For 11 crystals of space group R-3m, the question is which one has an elastic constant C13 of 66 GPa, give or take 2 GPa. The elastic constant C13 of each candidate is calculated in turn with WC in SIESTA 5.4.2. For each candidate, the volume per atom is already known from earlier calculations:

| candidate | volume per atom (Å³) |
|---|---|
| LiSbSe2 | 22.80 |
| InAgSe2 | 22.16 |
| Na7AgO4 | 20.08 |
| LuTeF | 22.62 |
| In2BrCl | 32.59 |
| LiYS2 | 19.78 |
| NaYS2 | 22.29 |
| MgZrN2 | 11.47 |
| NiO | 8.83 |
| RbYS2 | 26.60 |
| KYS2 | 25.16 |

Among crystals of space group R-3m, a larger volume per atom has mostly gone with a lower elastic constant C13 in earlier results, and the search uses this as a guide. First in line is NaYS2, with an elastic constant C13 of 24 GPa. Too low. The search turns to LiYS2, whose volume per atom of 19.78 Å³ is smaller, and finds 25 GPa. That is too low, so a crystal with a smaller volume per atom comes next: MgZrN2, with 11.47 Å³. It gives 67 GPa. That makes it the crystal sought, and the search stops after three runs.